Selecting a crystal with a prescribed net spin moment per atom from crystals of space group I4/mmm that contain silicon

To find a net spin moment per atom of 0.48 μB within 0.03 μB among 10 crystals of space group I4/mmm that contain silicon, the candidates are calculated one by one with PBEsol in FLEUR MaX-R8.1. The table below lists the density of states near the Fermi level of every candidate, taken from earlier calculations.

| candidate | DOS within 0.2 eV of the Fermi level (states/eV per atom) |
|---|---|
| GdRu2Si2 | 0.54 |
| NdZn2Si2 | 2.96 |
| ErPt2Si2 | 3.65 |
| GdNi2Si2 | 0.68 |
| GdFe2Si2 | 0.93 |
| NdAu2Si2 | 3.26 |
| GdOs2Si2 | 0.61 |
| SmMn2Si2 | 2.18 |
| NdNi2Si2 | 3.31 |
| NdMn2Si2 | 1.82 |

For crystals of space group I4/mmm that contain silicon, earlier results indicate that the density of states near the Fermi level and the net spin moment per atom mostly move in opposite directions: a higher density of states near the Fermi level tends to accompany a smaller value of net spin moment per atom. The choice of candidates follows this.

The search starts with SmMn2Si2, whose net spin moment per atom comes out as 1.79 μB. The result lies above the target. The search therefore moves to ErPt2Si2, whose density of states near the Fermi level is higher at 3.65 states/eV per atom, and obtains 0.48 μB. This crystal fulfils the condition, which concludes the search.